Calculations with PBE, performed in Quantum ESPRESSO 7.5, are used to find the strain along [110] under uniaxial stress at which Sr2ZrFeO6 (Fm-3m) has a density of 5.53 g/cm³, allowing a deviation of 0.01 g/cm³. Calculations are available only at the settings -1.6, -0.8, 0 and +1.6 %.

A first calculation at 0 % gives a value of 5.57 g/cm³. It is established that stretching a crystal usually lowers its density. Since the value so far is too high, the search moved to +1.6 %, where the calculation gave 5.52 g/cm³. Since this value is within the tolerance of the target value, no further runs are needed.